Which of 10 point defects in crystals that contain germanium has a maximum gap near the Fermi level of 0.55 eV, within 0.07 eV? The maximum gap near the Fermi level is calculated for one candidate at a time with r2SCAN in the unnamed plane-wave code. Previous calculations supply the distance to the site's neighbours for all candidates. They are listed below.

```json
[
  {"candidate": "Ge2SnO6", "crystal structure": "C2", "defect": "Bi-doped, cell of 36 atoms", "mean distance to neighbours (Å)": 2.1093},
  {"candidate": "Si9Ge", "crystal structure": "Cm", "defect": "5.56% B", "mean distance to neighbours (Å)": 2.0647},
  {"candidate": "SiGeSnN4", "crystal structure": "P2_1/m", "defect": "25% B", "mean distance to neighbours (Å)": 1.6130},
  {"candidate": "Si4GeC5", "crystal structure": "R3m", "defect": "B-doped, cell of 40 atoms", "mean distance to neighbours (Å)": 1.7830},
  {"candidate": "GeO2", "crystal structure": "P3_121", "defect": "4.17% Se", "mean distance to neighbours (Å)": 2.2713},
  {"candidate": "Si2Ge", "crystal structure": "Cm", "defect": "25% Ga", "mean distance to neighbours (Å)": 2.4077},
  {"candidate": "GeTe", "crystal structure": "R3m", "defect": "Na-doped, cell of 32 atoms", "mean distance to neighbours (Å)": 3.1186},
  {"candidate": "Si3Ge4Sn", "crystal structure": "P-43m", "defect": "Ga-doped, cell of 32 atoms", "mean distance to neighbours (Å)": 2.4165},
  {"candidate": "Hf3Ge3N8", "crystal structure": "Imm2", "defect": "O-doped, cell of 28 atoms", "mean distance to neighbours (Å)": 2.1435},
  {"candidate": "Ge3Sn", "crystal structure": "P3m1", "defect": "Ga-doped, cell of 36 atoms", "mean distance to neighbours (Å)": 2.4910}
]
```

Among point defects in crystals that contain germanium, a larger distance to the site's neighbours has in earlier results mostly gone together with a smaller maximum gap near the Fermi level. The search draws on this tendency.

Starting with GeO2 with 4.17% Se, we obtain 2.52 eV.

The result exceeds the target. We therefore turn to Ga-doped Ge3Sn, whose distance to the site's neighbours of 2.4910 Å is larger. Its value is 0.22 eV.

The straight line through the previous two results points to a distance to the site's neighbours of about 2.4595 Å. The nearest candidate left is Ga-doped Si3Ge4Sn, whose distance to the site's neighbours is 2.4165 Å. The result is 0.54 eV.

The target is reached with Ga-doped Si3Ge4Sn, which gives 0.54 eV.